Search among crystals that contain molybdenum for a crystal with a prescribed volume per atom

The question addressed was which of 10 crystals that contain molybdenum attains a volume per atom of 15.7 Å³, within 0.3 Å³. The volume per atom was calculated successively for single candidates, using SevenNet-0 with SevenNet 0.13.0. The table below gives the previously known mean atomic mass of each candidate.

\begin{tabular}{lrr}
\hline
candidate & structure & mean atomic mass (u) \\
\hline
NbMo2 & Fmmm & 94.9 \\
MoSiN2 & P6\_3/mmc & 38.0 \\
TiCo2MoSi2 & Pmc2\_1 & 53.0 \\
TiMoN2 & Pmm2 & 43.0 \\
Co3Ru3WMo & P3m1 & 95.0 \\
ZrTiMo4N6 & P-3m1 & 50.6 \\
TiCr2MoC2 & P4mm & 45.3 \\
CrMo2B12 & Immm & 24.9 \\
NbCrMoN3 & Imm2 & 47.1 \\
AgPtMo2 & Pmm2 & 123.7 \\
\hline
\end{tabular}

Among crystals that contain molybdenum, a higher mean atomic mass has mostly been found together with a larger volume per atom in earlier results. The choice of the next candidate is guided by this.

A first calculation for Co3Ru3WMo gave 13.3 Å³.

Since the last result was too low, a candidate with a higher mean atomic mass was taken. For AgPtMo2 (123.7 u), 15.8 Å³ was obtained.

The target of 15.7 Å³ is thus met within the tolerance, and the search is concluded after two runs.